# Going through crystals that contain aluminium to hit a chosen maximum zone-centre phonon frequency without LO shift

Which of these 8 crystals that contain aluminium has a maximum zone-centre phonon frequency without LO shift of 257.53 cm⁻¹, within 20.00 cm⁻¹? We find out by calculating maximum zone-centre phonon frequency without LO shift for one candidate after another with PBEsol in VASP. We already have the mean atomic mass for every candidate, listed below.

| candidate | structure | mean atomic mass (u) |
|---|---|---|
| YAl3N4 | R-3m | 28.2 |
| Al3Co | P4/mmm | 35.0 |
| InAlSb2 | C222 | 96.3 |
| TiAlC2 | P4/mmm | 24.7 |
| TiAlCuPt | P4mm | 83.4 |
| Al2O3 | R-3 | 20.4 |
| ZrAl6W | P4/mmm | 54.6 |
| Hf2AlN | P6_3/mmc | 99.5 |

For crystals that contain aluminium, a higher mean atomic mass has mostly gone with a lower maximum zone-centre phonon frequency without LO shift in earlier results, so that's a useful guide here.

1. We start with TiAlC2, and its maximum zone-centre phonon frequency without LO shift comes out at 599.18 cm⁻¹.
2. Since the result is above the target, we pick TiAlCuPt with its higher mean atomic mass of 83.4 u. That gives 316.04 cm⁻¹.
3. Fitting a straight line through the last two results, we'd want a mean atomic mass of roughly 95.5 u. InAlSb2 comes closest among the rest at 96.3 u. It gives 261.04 cm⁻¹.

This crystal fits, and the search ends after three runs.